The task in this exercise is to find the share of S replaced by Se that brings the lattice parameter a of VReS4 (single layer) to 3.1677 Å, to within 0.0080 Å, using PBE as implemented in VASP 6.6.1. Calculations are available only at the following settings: 0, 25, 50, 75 and 100 %.

A first calculation at 0 % returns 3.1262 Å.

Our first choice was an extreme setting, and it produced a value that is too low. Only one side of the range is left to search. Running 50 % gives 3.1991 Å.

From a linear estimate based on the last two results, the target lies near 28 %. At 25 %, the closest setting, the result is 3.1639 Å.

With this result inside the tolerance, the search ends after three runs.